Calculations with PET-OMat-S in UPET serve to establish the biaxial strain in the (001) plane at which AlFe (CsCl type) attains a maximum zone-centre phonon frequency without LO shift of 342.3 cm⁻¹, within 0.5 cm⁻¹. The available runs are restricted to the settings -0.8, 0, +0.8 and +1.6 %.

The first run, at +0.8 %, gives 339.5 cm⁻¹. This is below the target, and a single run does not show in which direction to move. A second run is therefore made at 0 %. It gives 342.0 cm⁻¹. The result agrees with the target of 342.3 cm⁻¹ within the tolerance, so no further run is needed.